A search over the biaxial strain in the (001) plane for a desired volume per atom in Ta2O5 (Cmmm)

This section seeks the biaxial strain in the (001) plane for which Ta2O5 (Cmmm) attains a volume per atom of 13.35 Å³, allowing a deviation of 0.04 Å³. The volume per atom is calculated with PBEsol using the unnamed code. Runs were possible at -1.6, -0.8, 0, +0.8 and +1.6 % only, and the discussion below is confined to these settings.

The first calculation, at 0 %, gives 13.77 Å³.
At -1.6 %, the calculation gives 13.36 Å³. This setting was selected because the preceding value was too high and because stretching a crystal usually gives it more volume.
The result agrees with the target of 13.35 Å³ to within the tolerance, so no further runs are required.